At which share of Ga replaced by In does the band gap of AlGa5P6 (Pm) come to 0.800 eV, within 0.020 eV? I answered this with calculations using PBE in Quantum ESPRESSO. Only 0, 40, 60, 80 and 100 % can be used as settings.

A first run at 40 % results in 1.052 eV.
The value is too high. Since one run alone does not indicate the direction, I tried 60 % next and obtained 0.965 eV.
A linear estimate from the last two points gives about 98 %, so I chose the nearest available setting, 100 %. This yields 0.763 eV.
Since the results at 60 % and 100 % bracket the target, the next run was at 80 %, between the two. It yields 0.807 eV.
That is close enough to the target of 0.800 eV, and no further runs were needed.
An interpolation between the runs places exactly 0.800 eV at about 83.2 %.